**Matching a set effective hole mass within crystals of space group P2_1**

Candidates: 10 crystals of space group P2_1. Target: an effective hole mass of 0.60 mₑ, within 0.05 mₑ. Method PBEsol, code GPAW 26.7.0, one candidate per run. The minimum direct gap of each candidate is known from previous calculations:

```
candidate   minimum direct gap (eV)
SiGeP2O                        1.15
Si2PN3                         2.26
Co2SbAsSe2                     0.60
WTeO6                          1.69
SiGeAs2O                       0.87
SiGe5                          0.61
WMoO6                          1.38
Na5InSe2S2                     1.69
AlNO4                          5.64
Ir2SbAsS2                      1.52
```

Among crystals of space group P2_1, a larger minimum direct gap mostly goes with a larger effective hole mass, according to earlier results. The search uses this.

Run 1 is Si2PN3. Its effective hole mass is 0.76 mₑ. The value is above the target, so WTeO6 comes next. Its minimum direct gap, 1.69 eV, is smaller, and its result is 1.35 mₑ. The result for WTeO6 lies further from the target, although the minimum direct gap suggested otherwise. The search continues with this in mind. Since the value is above the target, a candidate with a smaller minimum direct gap follows: Co2SbAsSe2, at 0.60 eV. Result: 0.43 mₑ. Joining the last two results by a straight line, the target corresponds to a minimum direct gap near 0.80 eV. Next is SiGeAs2O, at 0.87 eV, giving 0.47 mₑ. Since the value is below the target, a candidate with a larger minimum direct gap follows: SiGeP2O, at 1.15 eV. Result: 0.63 mₑ. This is the crystal that was looked for, after five runs.